Search of crystals that contain aluminium for a given density

Which of 16 crystals that contain aluminium has a density of 4.581 g/cm³, within 0.300 g/cm³? Candidates are calculated one by one with PBEsol in VASP.

Available beforehand: mean atomic mass for every candidate.

```
candidate      structure  mean atomic mass (u)
AlGaIn3As5           R3m                  81.6
NbAlCoPt            Pmmm                  93.5
Al2In2AsP3            Pm                  56.4
Al4Co3Os           Im-3m                  59.4
AlGaIn2As4          Pmm2                  78.3
Al4CoPt3              R3                  94.0
ScAlGaInSe6           R3                  73.0
Ti2MnAl2FePd2      P-4m2                  59.2
Al3CoPtIr           P4mm                  87.9
Al5CoNi2Rh2         C2/m                  51.7
AlCuSn2P4            I-4                  56.5
Al4As3PO16           I-4                  25.8
Al4SbP3               Cm                  40.3
YAlGa2N4           I-4m2                  38.9
Zr3Al           P6_3/mmc                  75.2
Al2GaInSb2P2          Cm                  68.0
```

Earlier results on crystals that contain aluminium show a trend: where mean atomic mass is higher, density is mostly higher. Candidates are chosen with this in mind.

First candidate: AlGaIn3As5. Density: 5.207 g/cm³. Result too high. Next candidate AlGaIn2As4, mean atomic mass 78.3 u, lower than before. Result 5.122 g/cm³. The result is above target, so Zr3Al, with a lower mean atomic mass of 75.2 u, is next. It gives 6.118 g/cm³. Against expectation, Zr3Al lands further from the target. So mean atomic mass is not the only factor. Result too high. Next candidate Al2GaInSb2P2, mean atomic mass 68.0 u, lower than before. Result 4.417 g/cm³. Match found after four runs: this is the crystal that was sought.